# Crystals of space group P3m1: identification of a crystal with a specified maximum zone-centre phonon frequency without LO shift

One candidate at a time, PBEsol calculations in Quantum ESPRESSO 7.5 are used to find which of 12 crystals of space group P3m1 reaches a maximum zone-centre phonon frequency without LO shift of 749.0 cm⁻¹, to within 20.0 cm⁻¹. For reference, the bulk modulus of each candidate, known from previous calculations, is tabulated here.

```
candidate  bulk modulus (GPa)
AlGa2N3                193.38
MgZnCd2O4              108.25
ScAgS2                  80.15
HgCdTe2                 41.65
Y2AlInN4               128.82
MgGeN2                 137.56
AlB2SbP2               105.64
Al2InAsP2               74.82
ScGa2InO6              179.09
B2PN                   223.03
MgBeSe2                 58.21
ZnBeS2                  85.83
```

Previous results show that, for crystals of space group P3m1, the bulk moduli and maximum zone-centre phonon frequencies without LO shift mostly rise together: a higher bulk modulus goes with a higher maximum zone-centre phonon frequency without LO shift. The choice was made accordingly.

1. AlB2SbP2 is calculated first: 706.5 cm⁻¹.
2. This is too low, so a crystal with a higher bulk modulus is taken next: Y2AlInN4, with 128.82 GPa. It gives 744.1 cm⁻¹.

This crystal is the one sought, and the search ends here.